This section determines, by PBEsol calculations in VASP 6.6.1, the biaxial strain in the (100) plane for which the mean nearest-neighbour distance of CuBSe2 (I-42d) is 2.1474 Å, within 0.0005 Å. The setting can take only the values -0.5, 0, +0.5 and +1 %, and no others are available for calculation.

At 0 %, the first run yields 2.1513 Å. At this stage the result was too high. It is known that stretching a crystal usually moves its atoms apart. Accordingly, the search moved to -0.5 %, where the calculated value was 2.1475 Å. This satisfies the tolerance. In total the search comprised two runs.